## Finding the share of Te replaced by Se that gives CdTe (zinc blende) a chosen volume per atom

Let us ask at what share of Te replaced by Se the volume per atom of CdTe (zinc blende) equals 30.2 Å³, allowing a tolerance of 0.3 Å³. The answer comes from calculations with MACE-MPA-0, made in MACE. Calculations are available only at the following settings: 0, 25, 50, 75 and 100 %.

The first run, at 50 %, gives 33.3 Å³. That lies above the target, but from one point we cannot yet tell the direction. A second run at 25 % gives 35.0 Å³. A straight line through the last two points meets the target at about 96 %. The nearest available setting, 100 %, yields 30.3 Å³. The target of 30.2 Å³ is thus met within the tolerance, and the search ends.